The aim was to find the pressure at which the density of HfTiV2O8 (P2) reached 5.579 g/cm³, within 0.007 g/cm³. This was answered with PBEsol calculations in VASP 6.6.1. Only the settings 0, 1.5, 3 and 4.5 GPa were available for the runs.

A first run at 3 GPa gave 5.536 g/cm³. So far the value had been too low. It is known that pressure raises the density. On that basis 4.5 GPa was chosen next, and it gave 5.579 g/cm³. The result fell within the tolerance, and no further runs were needed.